# Tuning the band gap of ZrGePb2O6 (Amm2) by biaxial strain in the (100) plane

Question: at which biaxial strain in the (100) plane does the band gap of ZrGePb2O6 (Amm2) come to 2.37 eV, within 0.03 eV? I answer it with PBE calculations in the unnamed plane-wave code. I can only run the calculation at -3.6, -2.4, -1.2 and 0 %.

I start at 0 %. It gives 2.55 eV. I started at one end of the available settings and the value was too high. Every remaining setting lies on one side. With −1.2 % the value is 2.44 eV. From a straight line through the last two runs: about −2.0 %. Next run at −2.4 %, the closest I can use. Result: 2.27 eV. I found no setting within the tolerance. Between the neighbours −2.4 % and −1.2 % the result passes 2.37 eV, at about −1.7 % if I draw a straight line. The nearer of the two is −1.2 %, with 2.44 eV.